The question is which of 8 crystals with the antifluorite structure has a maximum zone-centre phonon frequency without LO shift of 224.6 cm⁻¹, within 8.0 cm⁻¹. Candidates were calculated one after another with r2SCAN using the unnamed code.

The following table gives the bulk modulus of the candidates, taken from earlier calculations.

```
candidate,bulk modulus (GPa)
Ga2Pt,134
In2Cd,41
Pt2Si,230
In2Pt,108
Mg2Si,58
Pd2Si,175
Zn2Ge,74
Co2P,244
```

In the search, use was made of the tendency, seen in earlier results for crystals with the antifluorite structure, of a higher bulk modulus to go mostly with a higher maximum zone-centre phonon frequency without LO shift.

The first candidate is Zn2Ge, whose maximum zone-centre phonon frequency without LO shift was calculated as 163.0 cm⁻¹. Too low a result led to the choice of a crystal with a higher bulk modulus, namely Ga2Pt (134 GPa), which yielded 166.7 cm⁻¹. As the value fell short of the target, Pt2Si, whose bulk modulus is higher at 230 GPa, was calculated next and gave 327.9 cm⁻¹. A straight line through the last two results places the target at a bulk modulus of about 168 GPa. Of the remaining candidates, Pd2Si comes nearest (175 GPa), and it gave 316.3 cm⁻¹. The search for a crystal with a target of 224.6 cm⁻¹ ended without success. It was inferred from the results and from the guiding rule that the bulk modulus of such a crystal should lie between 134 GPa and 175 GPa. No untried candidate was available in this range, and the closest result recorded was Ga2Pt's, at 166.7 cm⁻¹.